The question here is simple: which thickness of a film with (111) faces gives Co (fcc) a density of states near the Fermi level of 1.103 states/eV per atom, to within 0.003 states/eV per atom? We answer it step by step with PBE calculations in VASP. We are limited to a fixed set of settings here, namely 6.1, 10.1, 14.2 and 18.3 Å, so no other values can be chosen.

At 6.1 Å, the first run comes out at 1.309 states/eV per atom. Our first run sat at one end of the range of settings, and the value it gave was too high. The only way forward is towards the other end, so we try 14.2 Å next and obtain 1.110 states/eV per atom.

That step was in the right direction but fell short, so we continue to 18.3 Å, which gives 1.102 states/eV per atom. This lies within the tolerance, so the search is finished after three runs.